Matching a required Sommerfeld coefficient within a set of crystals that contain vanadium

Which of 13 crystals that contain vanadium reaches a Sommerfeld coefficient of 2.2 mJ/(K²·mol of atoms) within 0.2 mJ/(K²·mol of atoms)? I address this with PBEsol+DMFT calculations in w2dynamics 1.1.5 on the bands of Quantum ESPRESSO 7.5, one candidate after another. The geometries come from an earlier relaxation with r2SCAN, not from the method used for the properties. The DMFT results are for the paramagnetic state at 600 K.

Earlier calculations give the quasiparticle mass enhancement for each candidate, as summarised below.

| candidate | mass enhancement |
|---|---|
| MgVN2 (P6_3/mmc) | 1.611 |
| VGeS4 (I4_1md) | 1.782 |
| VIr2W (Imma) | 1.110 |
| VB2 (P6/mmm) | 1.187 |
| V6CN2 (P-31m) | 1.275 |
| VRe (CsCl type) | 1.084 |
| Zr2V2SeS7 (Cm) | 1.909 |
| Ta2V2Si4AsP3 (I4mm) | 1.100 |
| VO2 (I4_1/amd) | 2.413 |
| VIrO4 (Cmmm) | 1.432 |
| ZrV2CN2 (Imm2) | 1.504 |
| Hf2NbVN4 (Cm) | 1.476 |
| HfVNi4 (Pmmn) | 1.316 |

I guide the selection by a trend seen in earlier results for crystals that contain vanadium: a larger quasiparticle mass enhancement mostly comes with a larger Sommerfeld coefficient.

1. For the first candidate, VRe, the calculation gives 1.4 mJ/(K²·mol of atoms).
2. Too low. A crystal with a larger quasiparticle mass enhancement comes next, namely VB2 at 1.187, which gives 1.2 mJ/(K²·mol of atoms).
3. Contrary to the rule of thumb, VB2 lies further from the target, which shows that the quasiparticle mass enhancement alone does not decide the outcome. Since the value is too low, the next candidate should have a larger quasiparticle mass enhancement. I take HfVNi4 (1.316), which yields 1.6 mJ/(K²·mol of atoms).
4. Following a straight line through the last two results, the target should lie near a quasiparticle mass enhancement of 1.510. The closest remaining candidate, ZrV2CN2 at 1.504, gives 2.1 mJ/(K²·mol of atoms).

This crystal is the one sought, as its value is close enough to 2.2 mJ/(K²·mol of atoms) to meet the tolerance.